Among 13 crystals of space group P2/c, a crystal with a density of 8.65 g/cm³ (tolerance 0.10 g/cm³) is sought. Each candidate is calculated separately with PET-OMAD-S in UPET. The following table gives the mean atomic mass of every candidate, which is available in advance.

```
candidate,mean atomic mass (u)
MgWO4,45.36
YTaS4,66.35
YTaSe4,97.62
ZnWS4,62.91
TiSiGe,49.53
MgWSe4,87.34
MgWS4,56.06
AgAuSn8,125.45
AuPdSn8,125.31
HfTiSi4,56.45
TaNbSb4,126.82
SiSn,73.40
Mg2ZnSn2,70.28
```

In earlier results for crystals of space group P2/c, crystals with a higher mean atomic mass mostly also had a higher density, and this is used to direct the search.

The search begins with ZnWS4, which gives 5.01 g/cm³. To raise the result, TaNbSb4 is chosen, whose mean atomic mass is higher (126.82 u). Its value is 9.50 g/cm³. Since the value exceeds the target, the search moves to a lower mean atomic mass. AuPdSn8, at 125.31 u, gives 8.62 g/cm³. With 8.62 g/cm³, AuPdSn8 fulfils the condition, and the search ends after three runs.